Screening of manganese-doped crystals for a target change in volume per atom

The objective was a change in volume per atom of -0.46 %, within 0.10 %, from one of 9 manganese-doped crystals. Candidates were calculated one after another in the chgnet package with CHGNet 0.3.0.

The table below records the distance to the site's neighbours of each candidate, as obtained in earlier calculations.

```json
[
  {"candidate": "LiCrRu2", "crystal structure": "Heusler", "defect": "Mn-doped, cell of 32 atoms", "mean distance to neighbours (Å)": 2.5598},
  {"candidate": "InFeO3", "crystal structure": "R32", "defect": "Mn-doped, cell of 40 atoms", "mean distance to neighbours (Å)": 2.1368},
  {"candidate": "Li2TaNbO6", "crystal structure": "R3", "defect": "Mn-doped, cell of 40 atoms", "mean distance to neighbours (Å)": 2.2217},
  {"candidate": "RuS2", "crystal structure": "Pnnm", "defect": "Mn-doped, cell of 24 atoms", "mean distance to neighbours (Å)": 2.3116},
  {"candidate": "AlCuO2", "crystal structure": "R-3m", "defect": "Mn-doped, cell of 28 atoms", "mean distance to neighbours (Å)": 1.9746},
  {"candidate": "MgZn4O5", "crystal structure": "R3m", "defect": "Mn-doped, cell of 30 atoms", "mean distance to neighbours (Å)": 2.0763},
  {"candidate": "ScFeBi2O6", "crystal structure": "R3", "defect": "Mn-doped, cell of 40 atoms", "mean distance to neighbours (Å)": 2.0903},
  {"candidate": "Li3In", "crystal structure": "Fm-3m", "defect": "Mn-doped, cell of 32 atoms", "mean distance to neighbours (Å)": 2.8878},
  {"candidate": "PbS", "crystal structure": "rock salt", "defect": "Mn-doped, cell of 32 atoms", "mean distance to neighbours (Å)": 2.6704}
]
```

Among manganese-doped crystals, earlier data showed distance to the site's neighbours and change in volume per atom mostly moving in opposite directions: a larger distance to the site's neighbours usually meant a smaller change in volume per atom. Candidates were picked accordingly. Mn-doped ScFeBi2O6 was calculated first. Its change in volume per atom came out at 0.19 %. Since the value exceeded the target, Mn-doped Li2TaNbO6 was chosen for its larger distance to the site's neighbours of 2.2217 Å. The result was 0.91 %. With Mn-doped Li2TaNbO6, the value moved away from the target even though the distance to the site's neighbours suggested otherwise. The search continued with this in mind. Since the value exceeded the target, Mn-doped LiCrRu2 was chosen for its larger distance to the site's neighbours of 2.5598 Å. The result was -0.44 %. This crystal matched the requirement, and the search ended after three runs.